Task: find the share of Mo replaced by Al at which WMoN2 (Cm) has a formation energy of −0.2920 eV/atom (tolerance 0.0090 eV/atom). Method: PBE, in the unnamed code. Only the settings 0, 33.3, 66.7 and 100 % are available for calculation.

First result, at 33.3 %, is −0.3548 eV/atom. Since the value is too low and one run cannot show the direction, the next run is at 0 %. It gives −0.2888 eV/atom. That meets the target of −0.2920 eV/atom within the tolerance, so no further run is needed.